### Biaxial strain in the (0001) plane and the minimum optical phonon frequency of AlN (wurtzite)

For AlN (wurtzite), the question was at which biaxial strain in the (0001) plane its minimum optical phonon frequency would equal 241.3 cm⁻¹, within 0.5 cm⁻¹. It was answered with PBEsol calculations run in VASP 6.6.1. Only -0.75, 0, +0.75 and +1.5 % were available as settings for the runs.

The first run, at 0 %, gave 235.5 cm⁻¹. The value was below the target. With only one run the direction was unknown, so a second run followed at +0.75 %, giving 238.5 cm⁻¹. A linear estimate from the last two runs put the target at about +1.45 %, so the next run was at +1.5 %, the closest setting available. It gave 241.4 cm⁻¹. That value was close enough to 241.3 cm⁻¹, and the search stopped there, having taken three runs.